For CdO (zinc blende), the thickness of a film with (110) faces is sought at which the electron affinity equals 5.77 eV within 0.03 eV. All runs use LDA in VASP. Runs exist for 3.5, 7.1, 10.6 and 14.2 Å only.

A first calculation at 7.1 Å returns 5.50 eV.

Since one run cannot show the direction, a second is made at 14.2 Å after this low value. It returns 5.78 eV. That result meets the target of 5.77 eV within the tolerance, so no further runs are needed.